At which biaxial strain in the (001) plane does KLaZr2O6 (Pmma) have a minimum direct gap of 3.328 eV, within 0.007 eV? This is determined with PBE calculations in CP2K 2026.2. The available settings are limited to -1.5, -0.75, 0, +0.75 and +1.5 %. No other values can be run.

At 0 %, the result is 3.368 eV.

Above target, direction unknown. Next run at -1.5 %: 3.427 eV.

From a straight line through the last two points, the target lies near +1.02 %. At +0.75 %, the nearest setting, the result is 3.332 eV.

The result lies within the tolerance, and no further runs are needed.

For reference, the runs described above are tabulated below in chronological order.

| strain (%) | minimum direct gap (eV) |
|---|---|
| 0 | 3.368 |
| -1.5 | 3.427 |
| 0.75 | 3.332 |